At what biaxial strain in the (010) plane does the mean nearest-neighbour distance of HfGeO4 (Cmmm) come to 1.9000 Å, within 0.0020 Å? The runs below, done with PBEsol in GPAW, answer this. Keep in mind that we can run it at -2.4, -1.6, -0.8 and 0 %, and at no other setting.

Starting at -1.6 %, the result was 1.9141 Å. The value so far is too high. Since stretching a crystal usually moves its atoms apart, the next setting belongs on the side that corrects this, so I tried -2.4 %, which gives 1.9003 Å. This result is close enough to 1.9000 Å, so no further runs are needed. The search took two runs in total.